How to pick, from crystals of space group P-4m2, a crystal with a chosen maximum zone-centre phonon frequency without LO shift

Which of 9 crystals of space group P-4m2 has a maximum zone-centre phonon frequency without LO shift of 229 cm⁻¹, within 20 cm⁻¹? We calculate the maximum zone-centre phonon frequency without LO shift with r2SCAN+rVV10 in the unnamed code, one candidate at a time. The table below lists the volume per atom of each candidate, taken from earlier calculations.

| candidate | volume per atom (Å³) |
|---|---|
| Cs2Pb2I3Cl3 | 43.067 |
| CdCoSe2 | 23.495 |
| ZnCoSe2 | 21.862 |
| SiPbS4 | 23.827 |
| SiGeS4 | 21.520 |
| Li2MnCoP2 | 13.150 |
| Ge3Pb | 26.753 |
| SiSnS4 | 23.276 |
| TiSiS4 | 22.123 |

When we look at earlier results for crystals of space group P-4m2, a larger volume per atom tends to go with a lower maximum zone-centre phonon frequency without LO shift. That gives us a sensible way to choose.

Starting with Li2MnCoP2, we get a maximum zone-centre phonon frequency without LO shift of 433 cm⁻¹.

Too high. The next candidate should have a larger volume per atom, so we take ZnCoSe2, at 21.862 Å³, and get 250 cm⁻¹.

If the volume per atom and the result were linked by a straight line, the target would sit at about 22.862 Å³. We choose SiSnS4, whose volume per atom of 23.276 Å³ is closest, and get 587 cm⁻¹.

The rule of thumb did not hold for SiSnS4, whose result moved away from the target. Other things besides the volume per atom play a role, so the search goes on. We are above the target, so we go to Cs2Pb2I3Cl3, whose volume per atom of 43.067 Å³ is larger. This gives 219 cm⁻¹.

This lies within the tolerance, so the search ends with this crystal.